### Search over strain along [100] under uniaxial stress for a chosen transverse strain of AlGa5As3P3 (Cm)

I looked for the strain along [100] under uniaxial stress that gives AlGa5As3P3 (Cm) a transverse strain of 0.478 %, allowing 0.060 % either way. The calculations use PET-OMat-S in UPET 0.3.1. The available runs cover -2, -1, +1 and +2 % and nothing in between.

The run at +2 % comes out at -0.562 %. At this point the value was too low, and it is known that a crystal that is stretched in one direction usually shrinks across it. Following that, I tried -1 %, which gave 0.299 %. Drawing a straight line through the last two results puts the target at about -1.6 %. At -2 %, the nearest setting I can use, the result is 0.608 %. I found no setting that works. -2 % and -1 % are neighbouring settings, and the target of 0.478 % lies between their results, but neither result is within the tolerance. The closer one is -2 %, at 0.608 %. A straight line between the two results reaches the target at about -1.6 %.